Finding the biaxial strain in the (001) plane at which the density of states near the Fermi level of RuMoN2 (Cmc2_1) is 0.618 states/eV per atom, within 0.007 states/eV per atom, took several PBEsol calculations in CP2K, which I describe below. The geometries come from an earlier relaxation with PBE, not from these calculations. Bear in mind that the calculations can be set up at -2, -1, 0, +1 and +2 % and at no other settings.

The first run, at 0 %, gave 0.600 states/eV per atom. This was below the target, but with only one run I could not tell which direction to take, so I tried +1 % next and got 0.637 states/eV per atom. No setting reached the target in the end. 0 % and +1 % are neighbours among the available settings, and 0.618 states/eV per atom lies between their results, yet neither result falls within the tolerance. The closer of the two is 0 %, with 0.600 states/eV per atom, and a straight line between them reaches the target at about +0.5 %.